Change in volume per atom of Hg2O (Pn-3m) as a function of pressure

We determine, with r2SCAN in VASP 6.6.1, the pressure at which Hg2O (Pn-3m) attains a change in volume per atom of -1.892 % to within 0.100 %. The accessible settings are restricted to 0.5, 1, 1.5 and 2 GPa.

At 2 GPa, the result is -3.497 %. Since the first run used an end setting and fell short, the remaining candidates lie on one side only. The next run, at 1.5 GPa, gives -2.723 %.

A linear estimate from the last two runs points to about 0.96 GPa. We run the nearest setting, 1 GPa, and obtain -1.851 %. The result lies within tolerance, so the search stops after three runs.